We want to find the strain along [110] under uniaxial stress at which BeS (zinc blende) has a phonon-limited hole mobility at 300 K along the stress of 259.0 cm²/(V s), to within 8.0 cm²/(V s). The calculations are done with PBEsol in Quantum ESPRESSO. Mobilities combine HSE06 bands (VASP) with GGA electron–phonon couplings (Quantum ESPRESSO). The runs can only be carried out at the following settings: -0.5, 0, +0.5 and +1 %.

The first run, at 0 %, gives 155.1 cm²/(V s). The value is below the target. A single run does not show the direction, so we try +0.5 % next and obtain 112.5 cm²/(V s). Since the result moved away from the target, we switch sides and run at −0.5 %, which yields 255.3 cm²/(V s). Since this value is within the tolerance, we stop here, after three runs.